Among 10 films with (101) faces that contain oxygen, we look for a minimum direct gap of 5.255 eV, allowing 0.090 eV. Candidates are calculated one after another with HSE06 in the unnamed plane-wave code. The table below lists the mean nearest-neighbour distance for every candidate, taken from earlier calculations.

<table>
<tr><th>candidate</th><th>crystal structure</th><th>film</th><th>mean nearest-neighbour distance (Å)</th></tr>
<tr><td>CaWO4(101)</td><td>I4_1/a</td><td>4.7 Å</td><td>1.848</td></tr>
<tr><td>CaMoO4(101)</td><td>I4_1/a</td><td>9.5 Å</td><td>1.853</td></tr>
<tr><td>LaZnPO(101)</td><td>P4/nmm</td><td>3.6 Å</td><td>2.286</td></tr>
<tr><td>BeO(101)</td><td>P4_2/mnm</td><td>11.6 Å</td><td>1.569</td></tr>
<tr><td>ScVO4(101)</td><td>I4_1/a</td><td>8.8 Å</td><td>1.760</td></tr>
<tr><td>Sr3Al2O6(101)</td><td>I4/mmm</td><td>7.4 Å</td><td>2.012</td></tr>
<tr><td>HfO2(101)</td><td>P4_2/nmc</td><td>8.8 Å</td><td>2.068</td></tr>
<tr><td>TiO2(101)</td><td>I4_1/amd</td><td>14.0 Å</td><td>1.864</td></tr>
<tr><td>GeO2(101)</td><td>P4_12_12</td><td>4.1 Å</td><td>1.756</td></tr>
<tr><td>YVO4(101)</td><td>I4_1/a</td><td>4.6 Å</td><td>1.777</td></tr>
</table>

Since earlier results for films with (101) faces that contain oxygen mostly pair a larger mean nearest-neighbour distance with a smaller minimum direct gap, we choose candidates accordingly.

TiO2(101) comes first, and its minimum direct gap is 4.463 eV. The result is below the target. Next is GeO2(101), with a smaller mean nearest-neighbour distance of 1.756 Å, giving 5.558 eV. A linear estimate from the last two points suggests a mean nearest-neighbour distance near 1.786 Å. Of those left, YVO4(101), at 1.777 Å, comes closest and yields 5.302 eV. This crystal fits the search, and no further candidates need to be checked.